The aim is to determine at which share of F replaced by H the reflectance at 589 nm of CaF2 (fluorite) reaches 14.46 %, within 0.50 %. This is addressed with calculations at the LDA level in Elk 10.4.9. The underlying structures are those obtained from an earlier relaxation with HSE06. Calculations are available only at 0, 37.5, 50, 87.5 and 100 %.

The search begins at 37.5 %, where the result is 7.31 %.
This is below the target. As a single run does not show which direction to take, a second run is made at 50 %. It gives 8.19 %.
The direction of the last step was correct, but its size was not sufficient. A run further on, at 100 %, yields 14.69 %.
This is within the tolerance of the target, and the search ends here.
Interpolated between the calculated points, exactly 14.46 % would be attained at about 98.2 %.

The table below summarises every run described above, in the sequence in which it was performed.

| share replaced (%) | reflectance at 589 nm (%) |
|---|---|
| 37.5 | 7.31 |
| 50 | 8.19 |
| 100 | 14.69 |